Which of 10 crystals of space group I4mm has a formation energy of -0.4592 eV/atom, within 0.0900 eV/atom? Candidates are calculated one by one, using PBEsol in VASP.

Values of mean nearest-neighbour distance from earlier calculations are available for all candidates and are given here.

```
candidate     mean nearest-neighbour distance (Å)
ZrHf3Pb4O12                                 2.130
Cd4PbSe2S3                                  2.679
Sc2Hf2CuAg3                                 2.846
NiRhRu                                      2.565
TiPbTeO2                                    2.308
TaSbO5                                      1.902
Sr4BiSb                                     3.365
Li4Fe4SbAsP2                                2.388
AlGaInP3                                    2.433
HfNbPb2O6                                   2.142
```

Earlier results for crystals of space group I4mm show that those with a larger mean nearest-neighbour distance mostly have a higher formation energy. This guides the choice of candidates. First candidate: AlGaInP3, giving a formation energy of -0.1286 eV/atom. The value exceeds the target. We therefore moved to TiPbTeO2, whose mean nearest-neighbour distance is smaller at 2.308 Å, and obtained -1.6073 eV/atom. The straight line through the two latest results meets the target at a mean nearest-neighbour distance of about 2.405 Å. Among the remaining crystals Li4Fe4SbAsP2, with 2.388 Å, is closest, and its result is -0.5121 eV/atom. This crystal meets the requirement, and no further candidates need checking.